The question here is what biaxial strain in the (001) plane brings the mean nearest-neighbour distance of Ba2HfTe4 (I4/mmm) to 3.015 Å, within 0.001 Å. Runs with PET-OMat-S in UPET 0.3.1 are used to find it. The data set contains runs for 0, +0.8, +1.6 and +2.4 %, and for no other settings.

Starting at 0 %, the calculation gives 3.005 Å.

We know that stretching a crystal usually moves its atoms apart. With the value so far too low, the next run is placed at +1.6 %. It gives 3.014 Å. The result is within the tolerance, so the search stops here.